Searching among crystals that contain zinc for a chosen effective electron mass

We look for a crystal with an effective electron mass of 0.52 mₑ, within 0.01 mₑ, among 13 crystals that contain zinc, calculating one candidate after another with optB88-vdW in CP2K.

The table that follows sets out the minimum direct gap for each candidate, taken from earlier calculations.

```
candidate,structure,minimum direct gap (eV)
Ca5ZnO6,P-6m2,2.399
ZnHgPb6S8,P2/m,0.944
Zn3HgSeS3,P3m1,0.564
ZnPbSe2,P3m1,1.210
MgZnSe2,P-4m2,1.567
Zn3CdSeS3,P3m1,1.162
Mg5ZnO6,Cmmm,3.643
ZnGeP2,I-42d,1.006
ZnHgSn2O6,R3,0.610
Zn3Cd3Se5S,P3m1,0.578
Zn3CdTe4,P3m1,0.666
ScZnAsSe,R3m,1.624
ZnHgPb6Te8,P2/m,0.443
```

For crystals that contain zinc, past results indicate that the minimum direct gap and the effective electron mass tend to rise together. A larger minimum direct gap therefore points to a larger effective electron mass, which informs the next choice.

Beginning with ZnPbSe2, we obtain an effective electron mass of 0.36 mₑ. That is too low, so the next candidate should have a larger minimum direct gap: Ca5ZnO6, with 2.399 eV. It gives 0.52 mₑ. This is the crystal being sought, so the search ends here.